Selecting from crystals that contain zinc by effective hole mass

One candidate at a time, calculations with PBE in GPAW with local orbitals determine the effective hole mass until one of 12 crystals that contain zinc gives 0.305 mₑ within 0.010 mₑ.

For each candidate, the band gap is already known from earlier calculations:

| candidate | structure | band gap (eV) |
|---|---|---|
| MgZn5Cd2S8 | P3m1 | 1.584 |
| Zn2Cd2Te3Se | Pmm2 | 0.628 |
| Zn5Cd5Se8S2 | Cm | 0.654 |
| MgZnSeS | P3m1 | 1.610 |
| MgZnCd2Te4 | Aem2 | 1.060 |
| Zn2SeS | P-4m2 | 1.492 |
| Zn4Te2SeS | P3m1 | 0.408 |
| Zn2TeSe | P3m1 | 0.479 |
| Zn2Cd2Se3S | Fmm2 | 0.820 |
| Zn3Cd5Te8 | Cm | 0.686 |
| MgZnCdS3 | P3m1 | 1.593 |
| Zn5Te3Se2 | Cm | 0.906 |

The search relies on a trend from earlier results for crystals that contain zinc: where the band gap is larger, the effective hole mass is mostly larger as well.

The search starts with Zn4Te2SeS, whose effective hole mass comes out at 0.214 mₑ. The result falls short of the target. The search moves to a larger band gap and takes Zn5Cd5Se8S2 (0.654 eV), which gives 0.252 mₑ. A linear estimate from the last two results places the target near a band gap of 0.997 eV. The closest candidate left is MgZnCd2Te4, at 1.060 eV, which yields 0.223 mₑ. Contrary to the rule of thumb, the value for MgZnCd2Te4 lies further from the target, so other factors besides the band gap play a part. Since the value lies below the target, the search picks Zn2SeS, whose band gap of 1.492 eV is larger. It gives 0.299 mₑ. This crystal meets the target of 0.305 mₑ, so no further candidate follows.